Take 13 crystals that contain gallium. We're looking for a minimum direct gap of 0.83 eV, to within 0.08 eV. We compute one candidate at a time, with LDA in Quantum ESPRESSO 7.5. The structures weren't relaxed with the same method. That was done beforehand with r2SCAN.

Here's the mean atomic mass of each candidate. That part is known already.

<table>
<tr><th>candidate</th><th>structure</th><th>mean atomic mass (u)</th></tr>
<tr><td>AlGaCu2S4</td><td>I-4</td><td>44.0</td></tr>
<tr><td>GaAlAs2</td><td>I-42d</td><td>61.6</td></tr>
<tr><td>Ga4CdAs4S</td><td>R3m</td><td>72.3</td></tr>
<tr><td>AlGa2BN4</td><td>Pm</td><td>29.2</td></tr>
<tr><td>GaAlAs2</td><td>R3m</td><td>61.6</td></tr>
<tr><td>AlGa5As2P4</td><td>P3m1</td><td>54.1</td></tr>
<tr><td>Al5GaSb6</td><td>P-4m2</td><td>77.9</td></tr>
<tr><td>AlGaIn2O6</td><td>Cm</td><td>42.2</td></tr>
<tr><td>GaB2N3</td><td>P3m1</td><td>22.2</td></tr>
<tr><td>YSc2GaN4</td><td>Cmmm</td><td>38.1</td></tr>
<tr><td>Y2Sc2GaN5</td><td>C2/m</td><td>40.7</td></tr>
<tr><td>Al2GaSb3</td><td>I-4m2</td><td>81.5</td></tr>
<tr><td>Ga2TeS2</td><td>I4_1md</td><td>66.2</td></tr>
</table>

Here is a useful trend. Among crystals that contain gallium, when the mean atomic mass is higher, the minimum direct gap is mostly smaller. Earlier results show this. We follow it.

The first run is GaB2N3, and it gives 2.40 eV.

Above target. Next is AlGa5As2P4, whose mean atomic mass is higher, at 54.1 u. We get 0.79 eV.

That is within the tolerance of the target. So we have found it, after two runs.